**Selecting among crystals of space group R3 by minimum direct gap**

Task: find which of 13 crystals of space group R3 has a minimum direct gap of 1.0 eV, within 0.1 eV. Minimum direct gap is calculated one candidate at a time with PBE in the unnamed plane-wave code. The table lists the volume per atom of every candidate, taken from earlier calculations.

```
candidate	volume per atom (Å³)
Al3GaIn4O12	10.78
Li2TaSbO6	10.73
NiSbO3	11.98
Al3GaO6	9.07
Li2TaAsO6	9.82
LaGaBi2O6	15.31
LuScAlBiO6	12.49
ScAlIn2O6	11.68
Sc2AlBiO6	12.20
YGaIn2O6	12.70
Li2TaPO6	9.10
Li2TaNbS6	19.52
MgCdSn2O6	12.55
```

Earlier results for crystals of space group R3 mostly pair a larger volume per atom with a smaller minimum direct gap. The next candidate is chosen on that basis.

Al3GaIn4O12 is calculated first and gives 2.2 eV.

YGaIn2O6 follows, chosen for its larger volume per atom of 12.70 Å³. Result: 2.2 eV.

To bring the value down, LaGaBi2O6 (volume per atom 15.31 Å³, so larger) is tried: 2.5 eV.

The rule of thumb fails for LaGaBi2O6: its result is further from the target. Factors besides volume per atom play a part. Li2TaNbS6 follows, chosen for its larger volume per atom of 19.52 Å³. Result: 1.0 eV.

The result lies within the tolerance, so the search stops at this crystal.